We want to find which of 12 crystals of three elements has an effective electron mass of 0.085 mₑ, within 0.020 mₑ. We calculate the effective electron mass for one candidate at a time with LDA in VASP.

The following table shows the band gap of the candidates, which earlier calculations provide.

| candidate | structure | band gap (eV) |
|---|---|---|
| Li3ICl2 | I4/mmm | 4.47 |
| HfPtGe | half-Heusler | 1.22 |
| Zn5HgTe6 | P3m1 | 0.49 |
| MgZn2Se3 | P3m1 | 1.47 |
| HfTi3O8 | C222 | 2.24 |
| Ga4SbP3 | P-43m | 0.32 |
| SiSn3C4 | P-43m | 1.70 |
| Mg2SiO4 | P-3m1 | 4.90 |
| Al2SbAs | Pmn2_1 | 0.73 |
| MgGe2O4 | Imma | 1.08 |
| Cd2TeSe | P-4m2 | 0.36 |
| Ag4WO4 | I4/mmm | 0.93 |

For crystals of three elements, earlier results link a larger band gap to a larger effective electron mass in most cases, and this guides the choice.

1. We start with HfPtGe, whose effective electron mass comes out at 1.023 mₑ.
2. To bring the result down, we look for a crystal with a smaller band gap. Ga4SbP3, at 0.32 eV, gives 0.082 mₑ.

That is close enough to 0.085 mₑ, and the search ends with this crystal.